**Adjustment of biaxial strain in the (0001) plane to reach a specified density for Fe4Co (R-3m)**

For Fe4Co (R-3m), the biaxial strain in the (0001) plane yielding a density of 9.54 g/cm³ to within 0.03 g/cm³ is sought. PET-MAD-S 1.6 calculations with UPET are used for this purpose. The search was confined to the discrete settings -3.6, -2.4, -1.2 and 0 %.

At -3.6 %, a value of 10.11 g/cm³ is obtained. The value obtained so far was too high. Since stretching a crystal usually lowers its density, the search was moved to -1.2 %, where 9.72 g/cm³ was obtained. From a straight line through the two most recent results, the target is expected at about -0.1 %. At 0 %, the nearest available setting, 9.53 g/cm³ is obtained. The target of 9.54 g/cm³ is thus met within the tolerance, and no further runs were required.